## The elastic constant C11 of crystals of space group P6_3/mmc that contain oxygen and the selection of a candidate

The search covered 13 crystals of space group P6_3/mmc that contain oxygen, and the aim was an elastic constant C11 of 122.4 GPa, within 5.0 GPa. The elastic constant C11 was obtained for each candidate in turn with SevenNet-l3i5 in SevenNet 0.13.0.

Values of the volume per atom, known for each candidate from earlier work, are given in the table below.

| candidate | volume per atom (Å³) |
|---|---|
| GaInCu2O5 | 12.02 |
| GaInCd2O5 | 14.13 |
| Ga2Cd4O7 | 14.34 |
| HgBiO2 | 20.30 |
| Mg4Ga2O7 | 11.58 |
| Cs3CuO | 39.52 |
| GaBiO3 | 13.87 |
| Zn2Ga2O5 | 11.38 |
| ScZn4InO7 | 12.86 |
| Zn2Al2O5 | 10.57 |
| Zn4AlInO7 | 12.02 |
| Zn2AlInO5 | 11.85 |
| LiBiO2 | 17.51 |

For crystals of space group P6_3/mmc that contain oxygen, earlier work had found that the elastic constant C11 tended to be lower when the volume per atom was larger. This served as a guide in choosing candidates.

The first candidate was Zn2AlInO5, whose elastic constant C11 came out at 220.0 GPa. As the value was above the target, HgBiO2 was calculated next, having a larger volume per atom, 20.30 Å³. It gave 101.8 GPa. A linear estimate from the last two results placed the target near a volume per atom of 18.83 Å³. The closest remaining candidate was LiBiO2, with 17.51 Å³, which gave 119.4 GPa. This crystal was therefore the one sought, and the search ended after three runs.